Which pressure brings the density of LaCuS2 (P2_1/c) to 6.00 g/cm³, within 0.05 g/cm³? Calculations with PBEsol in CP2K can answer this. Calculations can only be run at the following settings: 0, 4, 8 and 16 GPa.

At 4 GPa, the calculation gives 5.79 g/cm³.
Because pressure raises the density, and the current value is too low, the appropriate next step is 8 GPa. The run there gives 6.03 g/cm³.
The target is met at 8 GPa, where the calculation gives 6.03 g/cm³. In total, two runs were made.